The question: at which biaxial strain in the (100) plane does the in-plane stress of Ag3Sb (Pmm2) reach -0.727 GPa, within 0.100 GPa? Calculations with r2SCAN in VASP 6.6.1 answer it. Runs are available only at -2, -1, +1 and +2 %.

The starting point is +2 %. There the value is 1.922 GPa. So far the value is too high. We know that more stretching needs more tensile stress. The search therefore moves to +1 %. The result is 0.945 GPa. Fitting a straight line to the last two runs gives about -0.7 %. So the next run is at -1 %. It gives -0.767 GPa. This meets the target within the tolerance. The search took three runs.